Out of 10 crystals that contain titanium, I want one whose effective hole mass comes to 0.591 mₑ within 0.050 mₑ. The calculations use LDA+U in SIESTA, and I do them for one candidate at a time. The crystal structures were relaxed beforehand with PBEsol. For each candidate, the band gap is known from earlier calculations:

```
candidate      structure  band gap (eV)
ZrTiPb2O6           P4mm            2.2
Li4Ti2SiGeO10      P-4m2            3.8
ZrTiO4            I4_1md            2.6
BaTi2PbO6           I4mm            2.2
Mg2TiSnO6             R3            3.2
Sr2ZrTiO6           Amm2            2.9
ZrTiPb2O6         P4/mbm            1.8
TiSnPb2O6           Pmm2            1.9
ZrTiPb2O6         P4/mcc            2.1
Mg4TiSnO8           P2/m            3.1
```

Among crystals that contain titanium, a larger band gap has mostly gone with a larger effective hole mass in earlier results, so I chose the next candidate on that basis.

Starting with ZrTiO4, I obtain an effective hole mass of 2.057 mₑ. The value lies above the target, which points to a smaller band gap. The next candidate is ZrTiPb2O6 (P4/mbm), with 1.8 eV, and it yields 0.593 mₑ. This crystal meets the criterion, so I stopped after two runs.